It is to be found which of 10 crystals that contain cobalt reaches a volume per atom of 19.308 Å³ to within 0.200 Å³. For this, PBE calculations in VASP 6.6.1 are run on one candidate at a time. The mean atomic mass of each candidate is already known and is listed below.

```
candidate,structure,mean atomic mass (u)
VCoPt2Si4,Pm,77
CoNiIr2Ru4,P4/mmm,113
LuYCo8B8,P-4m2,46
CoCuSnBi,P3m1,113
CoNiPt,Imm2,104
CoAg,P4/nmm,83
CoCu2Ag,Pmmm,73
Lu2Co21B6,Fm-3m,57
CoNiCu2,P2/c,61
Nb3Mn2CoSi3,Amm2,59
```

In choosing candidates, use is made of earlier results for crystals that contain cobalt, in which a larger volume per atom was mostly found where the mean atomic mass was higher.

1. A first calculation was made for VCoPt2Si4, giving 14.219 Å³.
2. To bring the result up, a candidate with a higher mean atomic mass is needed. The next calculation is for CoCuSnBi, with a mean atomic mass of 113 u, and gives 19.322 Å³.

The target of 19.308 Å³ is met by this crystal, so the search is ended here.